# Which of the crystals of space group P6_222 has the wanted elastic constant C12

The task was to find a crystal with an elastic constant C12 of 73.02 GPa, within 0.70 GPa, among 10 crystals of space group P6_222. Calculations used PBEsol in the unnamed code, one crystal after another. The formation energy of every candidate was already known from earlier calculations. Here they are.

```
candidate  formation energy (eV/atom)
CrSi2                           -0.47
WGe2                             0.05
MoSn2                            0.10
MoPb2                            0.67
SrPt2Si                         -0.97
WSi2                            -0.38
MoSi2                           -0.58
NbGe2                           -0.45
TaSi2                           -0.58
NbSi2                           -0.66
```

The choice followed earlier results for crystals of space group P6_222. In these, the elastic constant C12 was mostly lower where the formation energy was higher.

1. A first calculation on NbSi2 gave an elastic constant C12 of 75.68 GPa.
2. Above the target. A crystal with a higher formation energy was needed. We took CrSi2 (-0.47 eV/atom), which gave 73.26 GPa.

This crystal met the target of 73.02 GPa. The search ended.